Goal: among 11 films that contain mercury, find one with an electron affinity of 4.444 eV, within 0.030 eV. Electron affinity is calculated one candidate at a time with LDA in GPAW. The crystal structures used here had been relaxed with r2SCAN. Earlier calculations supply band gap for all candidates, listed below.

```json
[
  {"candidate": "KHgSe(001)", "crystal structure": "C2/m", "film": "21.7 Å", "band gap (eV)": 0.73},
  {"candidate": "HgSe(110)", "crystal structure": "zinc blende", "film": "10.9 Å", "band gap (eV)": 0.26},
  {"candidate": "ZnHgSeS(11-20)", "crystal structure": "R3m", "film": "8.1 Å", "band gap (eV)": 1.14},
  {"candidate": "CdHgS2(100)", "crystal structure": "Pca2_1", "film": "10.8 Å", "band gap (eV)": 1.02},
  {"candidate": "BeCdHgSe3(11-20)", "crystal structure": "P3m1", "film": "6.1 Å", "band gap (eV)": 1.41},
  {"candidate": "Cd2HgTeS2(11-20)", "crystal structure": "P3m1", "film": "8.6 Å", "band gap (eV)": 1.06},
  {"candidate": "Cd2HgTe2Se(11-20)", "crystal structure": "P3m1", "film": "6.8 Å", "band gap (eV)": 1.03},
  {"candidate": "Mg3HgSe2S2(11-20)", "crystal structure": "P3m1", "film": "10.4 Å", "band gap (eV)": 1.67},
  {"candidate": "Hg2TeS(11-20)", "crystal structure": "R3m", "film": "8.8 Å", "band gap (eV)": 0.70},
  {"candidate": "HgTe(110)", "crystal structure": "zinc blende", "film": "11.5 Å", "band gap (eV)": 0.33},
  {"candidate": "CdHg4S5(100)", "crystal structure": "Imm2", "film": "4.2 Å", "band gap (eV)": 1.41}
]
```

Earlier results on films that contain mercury show a trend: where band gap is larger, electron affinity is mostly smaller. Candidates are chosen with this in mind. First candidate: Cd2HgTeS2(11-20). Electron affinity: 4.706 eV. The result is above target, so ZnHgSeS(11-20), with a larger band gap of 1.14 eV, is next. It gives 4.762 eV. ZnHgSeS(11-20) breaks the rule of thumb. Other factors besides band gap matter here. Result too high. Next candidate CdHg4S5(100), band gap 1.41 eV, larger than before. Result 4.418 eV. CdHg4S5(100) gives 4.418 eV. Target met after three runs.